# On finding a specified formation energy among crystals that contain molybdenum

The question is which of 10 crystals that contain molybdenum has a formation energy of −0.8350 eV/atom, within 0.0200 eV/atom. The formation energy is calculated for one candidate at a time with PET-OMat-S+D3(BJ) in UPET 0.3.1.

The mean nearest-neighbour distance of each candidate is known from earlier calculations and is listed in the following table.

```
candidate,structure,mean nearest-neighbour distance (Å)
WMo3S8,Pmm2,2.40
Mo2TeSe3,P-3m1,2.56
MoTeS,P-3m1,2.51
WMoTe2Se2,Pm,2.59
MoTeSe,P-6m2,2.62
Mo4Te3SeS4,Pm,2.48
MoTeSe,P6_3mc,2.60
W2MoSe3S3,Cm,2.44
Mo4Te2Se3S3,P3m1,2.51
W2Mo2Te3S5,Cm,2.48
```

In earlier results for crystals that contain molybdenum, the mean nearest-neighbour distance and the formation energy mostly rise together, a larger mean nearest-neighbour distance corresponding to a higher formation energy. This trend directs the search. The search begins with WMoTe2Se2. Its formation energy is −0.3843 eV/atom. Being above the target, the result points to a crystal with a smaller mean nearest-neighbour distance. For W2MoSe3S3, with 2.44 Å, the calculation gives −0.7833 eV/atom. A straight line through the two latest results reaches the target at a mean nearest-neighbour distance near 2.42 Å. With 2.40 Å, WMo3S8 is the nearest remaining candidate and gives −0.9966 eV/atom. The search ends without a match. Judging by the results so far and by the rule that guided the search, the wanted crystal should have a mean nearest-neighbour distance between 2.40 Å and 2.44 Å, yet none of the untried candidates falls in that interval. The closest result was that of W2MoSe3S3, at −0.7833 eV/atom.